### Finding the strain along [001] under uniaxial stress that gives Mn2Al6Cu3Re (C2/m) the wanted density

Using PET-OMat-S in UPET, we look for the strain along [001] under uniaxial stress at which Mn2Al6Cu3Re (C2/m) reaches a density of 6.622 g/cm³, allowing 0.005 g/cm³ either way. Only a fixed set of settings is available for runs, namely 0, +1.5, +3 and +4.5 %.

The first run, at +4.5 %, gives 6.527 g/cm³. The value so far is too low. Since stretching a crystal usually lowers its density, the next setting to try is +1.5 %, and it gives 6.588 g/cm³. From a straight line through the last two points, the target should be at roughly -0.2 %. At 0 %, the nearest setting, we get 6.620 g/cm³. That lands within the tolerance, so we are done after three runs.